Searching crystals of four elements for a wanted minimum direct gap

The question is which of 11 crystals of four elements has a minimum direct gap of 1.72 eV, within 0.10 eV. It is answered by calculating the minimum direct gap of the candidates one by one, with GLLB-SC in GPAW 26.7.0. The crystal structures used here had been relaxed beforehand with a different method, PBE. For all candidates, the mean atomic mass is known in advance. It is given in the table below.

| candidate | mean atomic mass (u) |
|---|---|
| TiTl2As2S6 (P-3) | 72.6 |
| CaTi2PbO6 (P4mm) | 43.9 |
| HfTiPb2S6 (Pmm2) | 83.3 |
| LiGeBO4 (I-4) | 22.1 |
| Zn2Cd2TeSe3 (Pmm2) | 90.0 |
| ScNbGe2O6 (Amm2) | 37.9 |
| YSc2Al3O9 (Cmmm) | 26.9 |
| MgCd2Se2S (Imm2) | 73.2 |
| Ca2Mg4Bi3Sb (Cm) | 92.6 |
| ZrHfTi2O8 (C2/m) | 41.1 |
| ScGaIn2N4 (P3m1) | 50.0 |

Earlier results for crystals of four elements show that those with a higher mean atomic mass mostly have a smaller minimum direct gap. This is used to guide the choice of the next candidate.

1. The calculation is first made for YSc2Al3O9, giving 4.18 eV.
2. The result lies above the target. For this reason ScGaIn2N4 is taken next, as its mean atomic mass is higher (50.0 u). A value of 1.71 eV is obtained.

The target, 1.72 eV, is met within the tolerance, so the search ends with this crystal after two runs.